Selection from crystals of space group Pm on the basis of mean nearest-neighbour distance

We require a crystal, from 12 crystals of space group Pm, whose mean nearest-neighbour distance is 2.6901 Å (tolerance 0.0300 Å). Each candidate is calculated in turn with SevenNet at the SevenNet-l3i5 level.

The candidates and their known mean atomic masses are listed below.

```
candidate     mean atomic mass (u)
NiRuSiGe                      65.1
Mn2Cd4Te3Se3                  98.3
Ga3InAs3P                     72.5
Mg2GeSnO4                     38.0
TaNbCN                        75.0
NiPd2PtSi4                    72.4
Zr4Pt3RuSi4                   97.0
Zr3TiSe2O6                    48.0
NiPt3Si2Ge2                  105.7
ScGa2BN4                      31.4
SiGe5N8                       35.9
Al3GaPN3                      28.0
```

Among crystals of space group Pm, a higher mean atomic mass has generally gone with a larger mean nearest-neighbour distance in earlier results, and the search is steered accordingly. The first candidate is Ga3InAs3P, with a mean nearest-neighbour distance of 2.4645 Å. This is below the target, so a crystal with a higher mean atomic mass was chosen next: Mn2Cd4Te3Se3, whose mean atomic mass is 98.3 u. It gives 2.6744 Å. This crystal fits the target, and the search stops here.